## Biaxial strain in the (0001) plane as a route to a target strain normal to the plane in ScGeSbTe4 (R3m)

Task: find the biaxial strain in the (0001) plane that gives ScGeSbTe4 (R3m) a strain normal to the plane of 2.17 %, within 0.20 %. The answer comes from r2SCAN+rVV10 calculations done in the unnamed code. A run can be set up at -2, -1, +1 and +2 %, but not at any other setting.

The first run, at +1 %, gives -1.02 %. So far the result is too low. It is known that a crystal that is stretched in a plane usually gets thinner across it. This points to -1 % as the next setting, which gives 0.98 %. A linear estimate from the last two runs points to about -2.2 %. The closest setting on offer is -2 %. It gives 2.06 %. That lies within the tolerance around the target of 2.17 %. The search stops here.